### Screening crystals that contain iron for a target formation energy

The task is to find, among 10 crystals that contain iron, a crystal whose formation energy is -0.503 eV/atom, with a tolerance of 0.030 eV/atom. Each candidate is calculated in turn using PBEsol in VASP. For each candidate, the mean nearest-neighbour distance is already known from previous calculations. These values are collected below.

| candidate | mean nearest-neighbour distance (Å) |
|---|---|
| Fe3Mo3Sn2 (R-3m) | 2.589 |
| Fe2Co3Ag3 (P4mm) | 2.498 |
| SrFe2P2 (I4/mmm) | 2.374 |
| FeCo (Fd-3m) | 2.463 |
| Fe3PdB2 (Fmm2) | 2.180 |
| Li3FeN2 (Ibam) | 1.974 |
| FeCo2Pd (P4/mmm) | 2.553 |
| MnAl2FeSn2 (P-4m2) | 2.573 |
| ZnFeNi2 (Pmmm) | 2.476 |
| Fe3RuW2 (Ama2) | 2.449 |

Within crystals that contain iron, earlier calculations suggest that a larger mean nearest-neighbour distance usually comes with a higher formation energy. That tendency guides which candidate is tried next.

We start with Fe3PdB2. Its formation energy is -0.202 eV/atom. The result is above the target. We therefore move to a smaller mean nearest-neighbour distance and take Li3FeN2 (1.974 Å), which gives -0.499 eV/atom. The result fits the target, so this is the crystal in question. In all, two runs were made.